**The shear strain between [100] and [010] at which Nb8AsP7 (C2) attains a prescribed mean nearest-neighbour distance**

The mean nearest-neighbour distance of Nb8AsP7 (C2) is to be brought to 2.499 Å, within 0.001 Å, by choosing the shear strain between [100] and [010]. Calculations use MACE-MPA-0 in MACE. Only the settings 0, +1.5, +3 and +4.5 % are available for calculation.

Run 1 is at 0 % and gives 2.518 Å.

A value that is too high at the end of the range leaves only one direction open. This was the case for the first run. The next run used +1.5 %. The calculation gave 2.514 Å.

The direction was right, but the step was short. At +4.5 %, further on, the result is 2.499 Å.

This is within the tolerance. The search is complete.

The runs described above are summarized below in the order in which they were performed.

| strain (%) | mean nearest-neighbour distance (Å) |
|---|---|
| 0 | 2.518 |
| 1.5 | 2.514 |
| 4.5 | 2.499 |